Finding the biaxial strain in the (111) plane that gives CuBC4N4 (P-43m) the wanted in-plane stress

Task: find the biaxial strain in the (111) plane at which the in-plane stress of CuBC4N4 (P-43m) reaches 0.87 GPa, within 0.20 GPa. We answer this with N12 calculations in VASP 6.6.1. The available settings are -2.4, -1.2, +1.2 and +2.4 %. No other values can be used.

The first run is at −1.2 %. It gives −0.66 GPa. The current value is too low. Because more stretching needs more tensile stress, the next setting is +1.2 %. This run gives 0.90 GPa.

The result is within the tolerance. The search is done. If we interpolate between the runs, we get exactly 0.87 GPa at about +1.15 %.